**Finding the thickness of a film with (10-10) faces at which MnPdTe2 (P-3m1) attains a chosen density of states near the Fermi level**

This section concerns the thickness of a film with (10-10) faces needed for the density of states near the Fermi level of MnPdTe2 (P-3m1) to reach 0.578 states/eV per atom, within a tolerance of 0.006 states/eV per atom. I ran PBEsol calculations in VASP at successive settings. Calculations can be carried out only at the following settings: 3.6, 7.1, 10.7 and 14.3 Å.

I started the search at 14.3 Å, which gave 0.521 states/eV per atom. My first run, at an end of the range of settings, fell short of the target. With every remaining setting on one side of it, I continued with 10.7 Å and obtained 0.537 states/eV per atom. The last step moved in the right direction but not far enough, so I went on to 7.1 Å, which gave 0.580 states/eV per atom. The result agrees with the target within the tolerance, and the search was complete after three runs.

For reference, I give every run in the following table, in the order in which it was performed.

| thickness (Å) | DOS within 0.2 eV of the Fermi level (states/eV per atom) |
|---|---|
| 14.3 | 0.521 |
| 10.7 | 0.537 |
| 7.1 | 0.580 |